For NbMoTe2Se2 (single layer), we look for the biaxial strain in its plane at which the density of states near the Fermi level comes to 0.437 states/eV per atom, allowing a deviation of 0.003 states/eV per atom. Each run uses r2SCAN+rVV10 in VASP 6.6.1. Before these calculations, all structures were relaxed with a different method, PBEsol. Calculations are available only at the following settings: -3, -1.5, 0, +1.5 and +3 %.

The first run, at 0 %, gives 0.428 states/eV per atom. One run cannot show whether to increase or decrease the setting, and the value is too low. At +1.5 % we obtain 0.436 states/eV per atom. This is within the tolerance, so the search ends.